### Setting biaxial strain in the (001) plane for a target strain normal to the plane in LiF (rock salt)

The question is at which biaxial strain in the (001) plane the strain normal to the plane of LiF (rock salt) reaches -1.112 %, within 0.100 %. Calculations with PBEsol in CP2K answer it. Each run must use one of the settings -1.6, -0.8, +0.8 and +1.6 %.

Starting at -0.8 % gives a value of 0.582 %.

The result up to now is too high. The relevant fact is that a crystal that is stretched in a plane usually gets thinner across it. This points toward +1.6 %. At +1.6 % the value is -1.085 %.

The result matches the target of -1.112 % within the tolerance. The search stops after two runs.